Which biaxial strain in the (001) plane brings the volume per atom of SiSn (Pmma) to 26.871 Å³? We accept anything within 0.050 Å³. To find out, we run PBEsol in Quantum ESPRESSO 7.5. The catch is that runs exist for 0, +1.2, +2.4 and +3.6 % and for nothing in between.

At 0 %, the first run gives 26.582 Å³. The value came out too low. What we know is that stretching a crystal usually gives it more volume. So +2.4 % is the sensible next step. It gives 27.223 Å³. From a straight line through the last two runs, the target sits at roughly +1.1 %. Running at +1.2 %, the closest option, gives 26.889 Å³. That result falls inside the tolerance. The search ends here, with three runs in total.